Young's modulus across crystals of four elements: finding a suitable candidate

We look among 10 crystals of four elements for one with a Young's modulus of 125 GPa, to within 8 GPa. Each candidate is calculated separately with MACE-MPA-0 in MACE.

Previous calculations provide the volume per atom for every candidate:

```
candidate,volume per atom (Å³)
HfNbGe2O8 (C222),12.77
Ta2NbVC2 (P3m1),13.27
CoPtRu2Si4 (Pm),13.71
FeNi4Ir2Ge (P4/mmm),12.36
Sc2Al4FeGe2 (I4/mmm),17.16
FeNi4CuS8 (F-43m),15.17
Mg4HgSe2S3 (R3m),25.57
MgAlNi6C2 (P4/mmm),10.88
TaNb2VN4 (R-3m),10.47
Mg8Te3Se2S3 (Pm),28.22
```

We rely on a trend seen earlier for crystals of four elements: where the volume per atom is larger, the Young's modulus is mostly lower. This helps decide which candidate comes next. The first candidate is TaNb2VN4, and its Young's modulus comes out at 186 GPa. That is above the target, so the next candidate should have a larger volume per atom: FeNi4CuS8, whose volume per atom is 15.17 Å³. It gives 125 GPa. This is close enough to the target, and the search among the candidates ends here after two runs.